## Selection by minimum direct gap among crystals that contain hydrogen

Which of 10 crystals that contain hydrogen has a minimum direct gap of 6.45 eV, within 0.10 eV? The minimum direct gap is calculated with PBE0@PBE in GPAW, one candidate at a time. The structures used here are those relaxed with PBEsol.

Each candidate's mean atomic mass is known beforehand and listed below.

\begin{tabular}{lrr}
\hline
candidate & structure & mean atomic mass (u) \\
\hline
NaHO & P2\_1/m & 13.33 \\
CsH & rock salt & 66.96 \\
SrAlSiH & P3m1 & 35.92 \\
RbPTeH2O3 & Cm & 36.76 \\
K4HBr3 & P4/mmm & 49.64 \\
NaH & rock salt & 12.00 \\
K4HF3 & P4/mmm & 26.80 \\
KLiH2O2 & P-4m2 & 13.34 \\
Na2HCl & R-3m & 20.61 \\
BaLiH3 & cubic perovskite & 29.46 \\
\hline
\end{tabular}

In earlier results for crystals that contain hydrogen, the minimum direct gap is mostly smaller where the mean atomic mass is higher. Candidates are chosen accordingly. Na2HCl comes first and gives 5.91 eV. Too low. Next is NaHO, whose mean atomic mass is lower at 13.33 u, giving 5.57 eV. The result for NaHO goes the wrong way, showing that mean atomic mass is not all that counts. The search continues. To bring the value up, NaH with a lower mean atomic mass (12.00 u) is calculated next: 6.51 eV. With the result inside the tolerance of the target, this crystal is the one sought. The search took three runs.